At which biaxial strain in the (100) plane does the volume per atom of LiFeS2O8 (C2/m) reach 11.34 Å³, within 0.03 Å³? Calculations with PBEsol in Quantum ESPRESSO answer this. The available settings are limited to -1.5, -0.75, 0, +0.75 and +1.5 %.

The search begins at 0 %, which gives 11.51 Å³.

So far the value is too high. It is known that stretching a crystal usually gives it more volume. This points to -0.75 % as the next setting. The result is 11.36 Å³. This is within the tolerance of the target. The search ends with two runs in total.